# Adjusting the pressure until SrZn2Sb2 (P-3m1) has the wanted volume per atom

The question is at which pressure the volume per atom of SrZn2Sb2 (P-3m1) reaches 25.781 Å³, within 0.100 Å³. I answer it with MACE-MPA-0 calculations in MACE 0.3.16. The available runs cover 0, 1, 2 and 4 GPa, with nothing in between.

The first run, at 0 GPa, gives 27.934 Å³. At this point the result is too high, and pressure lowers the volume per atom. That points to 2 GPa, and the run there gives 26.759 Å³.

Drawing a straight line through the last two results, I expect the target near 3.7 GPa. I run the nearest available setting, 4 GPa, and get 25.804 Å³. That is within the tolerance, and the search stops here.